For FeN (zinc blende), runs with PBEsol in Quantum ESPRESSO were used to locate the biaxial strain in the (001) plane that gives a maximum zone-centre phonon frequency without LO shift of 658 cm⁻¹ ± 1 cm⁻¹. Results exist for the settings -2.4, -1.2, 0, +1.2 and +2.4 % only. Intermediate settings were not computed.

The search begins at 0 %, where the result is 649 cm⁻¹. As the result falls short of the target and its dependence is not yet known, a further run is made at -2.4 %. It gives 665 cm⁻¹. A straight line through the last two runs reaches the target at about -1.3 %. The nearest available setting is -1.2 %, which gives 658 cm⁻¹. This is within the tolerance, and the search ends here.

The runs described above are listed in the table below in the order in which they were carried out.

```
strain (%)  max. phonon at Γ, no LO shift (cm⁻¹)
0                                            649
-2.4                                         665
-1.2                                         658
```